The goal is to find the strain along [100] under uniaxial stress that brings the band gap of Si3GeO8 (P2/m) to 3.875 eV, with a tolerance of 0.007 eV. Each run is a PBEsol calculation in VASP. In this exercise, calculations are limited to -2.4, -1.6, -0.8 and 0 %.

We start at 0 % and get 3.838 eV.

With −0.8 %, the next run gives 3.878 eV. This is the only direction left, because the first run used the last setting at one end of the range and its value was too low. That meets the target of 3.875 eV within the tolerance, and the search ends.